Among 10 crystals of space group I-4m2, a crystal with a maximum zone-centre phonon frequency without LO shift within 10.0 cm⁻¹ of 173.3 cm⁻¹ is sought. Each candidate is calculated in turn with PET-OMat-S, using UPET 0.3.1.

For each candidate, the bulk modulus from earlier calculations is given in the table.

```
candidate   bulk modulus (GPa)
Sc2AgAsSe2                48.4
Ga2BAsP2                  89.7
Zn4BeSe5                  59.0
CdCu2O3                  102.2
Mn2HgTe3                  32.3
Hg5SeS4                   47.0
CaCoNiGe2                 86.3
Zn5TeSe2S2                56.9
CdCo4O5                  116.8
Al2InAsN2                109.9
```

For crystals of space group I-4m2, earlier results indicate that the maximum zone-centre phonon frequency without LO shift is mostly higher where the bulk modulus is higher. The choice of candidates follows this.

The search begins with Ga2BAsP2. Its maximum zone-centre phonon frequency without LO shift is 622.0 cm⁻¹. The value is too high, so we turn to Mn2HgTe3, whose bulk modulus is lower at 32.3 GPa. Its result is 177.3 cm⁻¹. This result lies within the tolerance, so this crystal is the one looked for.